### Locating the share of Au replaced by Co that yields the required density in Au (fcc)

To find the share of Au replaced by Co giving Au (fcc) a density of 12.0 g/cm³ (tolerance 0.5 g/cm³), a series of PBE calculations was carried out in VASP 6.6.1. Calculations are available only at 0, 25, 50, 75 and 100 %.

The first run, at 0 %, gives 18.2 g/cm³. With the first result too high at an end of the range, only one side of the settings was left to try. Setting 25 % came next and yielded 16.2 g/cm³.

A linear estimate from the last two runs puts the target at roughly 78 %. The closest setting available is 75 %, and it gives 12.2 g/cm³. That is close enough to the target of 12.0 g/cm³, and the search stops after three runs.

All runs described above are listed below in the order in which they were carried out.

| share replaced (%) | density (g/cm³) |
|---|---|
| 0 | 18.2 |
| 25 | 16.2 |
| 75 | 12.2 |